Adjusting biaxial strain in the (010) plane to reach a target in-plane stress in HfTiSi2Ge2 (F222)

The aim is to find the biaxial strain in the (010) plane that brings the in-plane stress of HfTiSi2Ge2 (F222) to 5.16 GPa, to within 0.60 GPa. Each run is a calculation with PBE in GPAW 26.7.0. Calculations are available only at -1.6, -0.8, +0.8 and +1.6 %.

The search begins at -0.8 %, which gives -3.07 GPa. The value found up to this point is too low. More stretching needs more tensile stress, so the search moves to +1.6 %, where the result is 5.38 GPa. The result is within the tolerance, and with that the search is complete after two runs. Between the runs, a value of exactly 5.16 GPa would lie at roughly +1.538 %.